The question here is at which share of Cu replaced by Ag the volume per atom of CuSn (NiAs type) reaches 22.46 Å³, within 0.20 Å³. I answered it with PBEsol calculations in the unnamed plane-wave code. I could run the calculations only at the following settings: 0, 33.3, 66.7, 83.3 and 100 %.

My first calculation was made at 0 % and gave 18.28 Å³. At the extreme setting used first, the result came out too low. This left settings on one side only, and the following run, at 33.3 %, gave 19.74 Å³. According to a linear estimate, the target lies at about 95 %. The run at 100 %, as close to this as the settings allow, gave 22.48 Å³. The result meets the target of 22.46 Å³ within the tolerance, which ended the search after three runs.